This section searches 9 crystals that contain palladium for a degree of spin polarisation near the Fermi level of 63.26 %, with a tolerance of 2.00 %. Each candidate is calculated in turn with r2SCAN using the unnamed code. For each candidate, the volume per atom is known from earlier calculations and is given below.

```
candidate           volume per atom (Å³)
Al2Ni5Pd (I4/mmm)                   11.6
CoNiPd4Sn2 (Pmmm)                   15.1
MnCo5Pd2 (I4/mmm)                   12.5
MnInPd2 (Heusler)                   16.2
MnPdO2 (R-3m)                       11.5
Fe5Ni2Pd2Pt (P4mm)                  12.8
CoNi3Pd4 (R3m)                      13.1
FePdPt2 (P4/mmm)                    14.6
Mn4Co3Pd (P4/mmm)                   12.4
```

Among crystals that contain palladium, a larger volume per atom mostly goes with a smaller value of degree of spin polarisation near the Fermi level, according to earlier results. The search makes use of this.

1. The search starts with CoNiPd4Sn2, whose degree of spin polarisation near the Fermi level comes out as 21.71 %.
2. Because the result is too low, Al2Ni5Pd is calculated next. Its volume per atom of 11.6 Å³ is smaller, and it yields 63.69 %.

The crystal therefore meets the requirement, and no further candidate is examined.